The following runs, performed with MACE-MPA-0 in MACE, seek the pressure that brings the volume per atom of LuNi2B2C (I4/mmm) to 10.325 Å³, with a tolerance of 0.010 Å³. Calculations are available only at the following settings: 0, 2, 4 and 6 GPa.

The first run, at 6 GPa, gives 10.229 Å³.
So far the result is too low. It is known that pressure lowers the volume per atom. The search therefore moves to 2 GPa, which yields 10.415 Å³.
A straight line through the last two runs reaches the target at about 3.9 GPa. The nearest available setting is 4 GPa, which gives 10.319 Å³.
The target is thus met at 4 GPa, with a value of 10.319 Å³. The search took three runs.